Goal: a mean nearest-neighbour distance of 2.321 Å (within 0.002 Å) for Y2AlIn2N5 (R-3m), reached by changing the biaxial strain in the (0001) plane. Calculations were done with PBEsol in VASP 6.6.1. Calculations could be set up at 0, +1, +2 and +3 % and at no other settings.

At +1 %, the first calculation gave 2.309 Å. Because stretching a crystal usually moves its atoms apart and the last result was too low, the next setting followed directly: +3 %. Its run gave 2.334 Å. From a linear estimate through the last two runs, the target lay at about +2.0 %. We ran the nearest available setting, +2 %, and got 2.322 Å. That result met the target of 2.321 Å, and no further runs were made.